We search for the strain along [0001] under uniaxial stress that brings the mean nearest-neighbour distance of Ga2CS (R3m) to 2.087 Å within 0.001 Å, using MS2 in GPAW 26.7.0. Runs are available at -2, -1, 0, +1 and +2 % and at no other setting.

The search begins at +1 %, which gives 2.093 Å.

The value so far is too high. Since stretching a crystal usually moves its atoms apart, the search moves to -1 %, which gives 2.087 Å.

The result lies within the tolerance, which ends the search after two runs.